Determination of the strain along [110] under uniaxial stress at which SiSn3 (P-4m2) attains a specified mean nearest-neighbour distance

For SiSn3 (P-4m2), the strain along [110] under uniaxial stress is to be found at which the mean nearest-neighbour distance equals 2.6699 Å within 0.0004 Å. Runs are made with PBEsol+D3(BJ) in SIESTA 5.4.2. No settings other than -0.8, 0, +0.8 and +1.6 % are available for runs.

The initial run is carried out at 0 % and gives 2.6645 Å. A value that is too low has been obtained up to this point. Given that stretching a crystal usually moves its atoms apart, the next run is made at +0.8 %. The result is 2.6672 Å. From a straight line through the two latest points, the target is expected at about +1.60 %. A run at +1.6 %, the nearest possible setting, gives 2.6700 Å. Agreement with the target within the tolerance is reached, and the search is closed, three runs having been made.